For GaSb (zinc blende), the share of Sb replaced by As is sought at which the entropy at 298 K equals 36.2 J/(K·mol of atoms) to within 0.3 J/(K·mol of atoms). The runs use PBEsol in VASP. Calculations can be done at 0, 25, 50, 75 and 100 % and at no other setting.

A first calculation at 100 % yields 33.0 J/(K·mol of atoms). A value that is too low at the outermost setting leaves a single direction open. The search therefore continues with 75 % and obtains 34.6 J/(K·mol of atoms). A straight line through the two latest results crosses the target near 50 %. The closest available setting is 50 %, and it yields 36.1 J/(K·mol of atoms). This is within the tolerance, and the search ends.

All runs described in this section are collected in the following table in the order they were carried out.

| share replaced (%) | entropy at 298 K (J/(K·mol of atoms)) |
|---|---|
| 100 | 33.0 |
| 75 | 34.6 |
| 50 | 36.1 |